The question addressed here is which of 14 films that contain vanadium has a work function of 3.68 eV, within 0.06 eV. The work function is calculated with r2SCAN in the unnamed plane-wave code for one candidate at a time. The table below gives the mean nearest-neighbour distance of the candidates, taken from earlier calculations.

| candidate | crystal structure | film | mean nearest-neighbour distance (Å) |
|---|---|---|---|
| Ta2VC3(010) | Immm | 10.9 Å | 2.120 |
| TiVC2(110) | P4/mmm | 4.2 Å | 2.048 |
| TaNb2VRu4(010) | – | 12 Å, V at the surface | 2.569 |
| Ti3V2Si10(001) | – | 11 Å, V at the surface | 2.464 |
| V2CoRuGe2(100) | Pmn2_1 | 3.8 Å | 2.326 |
| V4Pd5(001) | I4/mmm | 5.5 Å | 2.558 |
| Li2VO2F(100) | C2/m | 8.8 Å | 1.915 |
| V5S4(101) | I4/m | 11.8 Å | 2.317 |
| VB2(10-11) | P6/mmm | 3.9 Å | 1.848 |
| V6Mo(11-20) | R-3 | 5.6 Å | 2.455 |
| VIr3(111) | Cu3Au type | 6.6 Å | 2.613 |
| HfNb2VC4(11-20) | R3m | 4.7 Å | 2.115 |
| ZrV2CN2(11-20) | P3m1 | 7.6 Å | 1.961 |
| V3Cu2(001) | I4/mmm | 6.9 Å | 2.550 |

Earlier results for films that contain vanadium show that those with a larger mean nearest-neighbour distance mostly have a larger work function, and this trend guides the choice of candidates.

The first candidate is V3Cu2(001), and its work function is calculated to be 4.57 eV. With the value too high, the next choice is HfNb2VC4(11-20), which has a smaller mean nearest-neighbour distance of 2.115 Å and gives 3.86 eV. Drawing a straight line through the two most recent results places the target near a mean nearest-neighbour distance of 2.005 Å, so TiVC2(110), the closest of those left at 2.048 Å, is calculated next and yields 3.72 eV. This is accordingly the crystal that the search set out to find.